Question: at which strain along [100] under uniaxial stress does the mean nearest-neighbour distance of GaInTeSe (Fmmm) reach 2.7478 Å, within 0.0020 Å? Answered with PBE calculations in VASP 6.6.1. Calculations can be done at 0, +1.2, +2.4 and +3.6 % only.

Initial setting 0 % gives 2.7349 Å. The last result is too low, and stretching a crystal usually moves its atoms apart. The next run therefore uses +2.4 % and gives 2.7617 Å. On a straight line through the last two runs, the target falls at about +1.2 %. The run at +1.2 %, closest to that, gives 2.7481 Å. That is near enough to 2.7478 Å, so the search ends after three runs.